**Searching among crystals that contain iodine for a target elastic constant C12**

To find a crystal with an elastic constant C12 of 40 GPa, within 1 GPa, among 10 crystals that contain iodine, the candidates are calculated successively with SevenNet-0 in SevenNet. Previous calculations supply the following values of the formation energy for the candidates.

```
candidate         structure  formation energy (eV/atom)
PdPtSbI                P3m1                     -0.2627
K2IBr                P4/mmm                     -1.6768
LiI3O8                  P-4                     -0.6415
RbNa2BiI6             Fm-3m                     -0.8864
CsCdI3     cubic perovskite                     -1.0874
Ba2IN                  R-3m                     -1.1541
RbIF2                  R-3m                     -1.7987
Cu2ICl                 P3m1                     -0.3258
Hg2BiI                 P3m1                     -0.0742
NaIF2                  R-3m                     -1.7013
```

Previous results for crystals that contain iodine indicate that the elastic constant C12 is mostly higher where the formation energy is higher. This relation informs the selection.

1. For K2IBr, the first candidate, the calculation yields 6 GPa.
2. This result is too low, so a crystal with a higher formation energy is taken next: RbNa2BiI6, with a formation energy of -0.8864 eV/atom. It gives 11 GPa.
3. Since the value falls short of the target, the next candidate should have a higher formation energy. The choice falls on PdPtSbI (-0.2627 eV/atom), which gives 112 GPa.
4. Drawing a straight line through the two most recent results, the target corresponds to a formation energy of approximately -0.7073 eV/atom. The closest remaining candidate is LiI3O8, at -0.6415 eV/atom, which gives 18 GPa.
5. To raise the result, the search moves to a higher formation energy, selecting Cu2ICl (-0.3258 eV/atom). The value obtained is 40 GPa.

The result matches the target of 40 GPa, so this crystal is the one sought.